# Adjustment of uniaxial strain along y to reach a prescribed volume per atom for WC (P-6m2)

At which uniaxial strain along y does the volume per atom of WC (P-6m2) come to 10.20 Å³, within 0.02 Å³? This is answered by r2SCAN calculations carried out in the unnamed plane-wave code. The settings available for runs are limited to -3.01, -2.01, -0.49 and 0 %.

The first run, at 0 %, gives 10.42 Å³. It is known that stretching a crystal usually gives it more volume. With the current value too high, -0.49 % was therefore chosen next, and 10.37 Å³ was obtained. A linear estimate from the last two runs puts the target near -2.16 %. At -2.01 %, the closest setting available, 10.21 Å³ is obtained. This result lies within the tolerance of the target value, so no further runs were made.